This entry determines the biaxial strain in the (110) plane at which NbW (I4_1/amd) attains a mean nearest-neighbour distance of 2.808 Å, within a tolerance of 0.004 Å. The calculations use SevenNet-l3i5 and were run in SevenNet 0.13.0. Only the settings -3, -2, -1 and 0 % are accessible to calculation.

The initial run is made at -2 %. It gives 2.752 Å. The next run uses -1 % and gives 2.780 Å. This setting was chosen because the value so far was too low, and stretching a crystal usually moves its atoms apart.

On a linear estimate from the preceding two runs, the target should be met near 0.0 %. The next run is at 0 %, the nearest setting available, and gives 2.809 Å. This result agrees with the target of 2.808 Å within the tolerance, and the search ends after three runs.

For reference, every run is collected below in the order of execution.

```
strain (%)  mean nearest-neighbour distance (Å)
-2                                        2.752
-1                                        2.780
0                                         2.809
```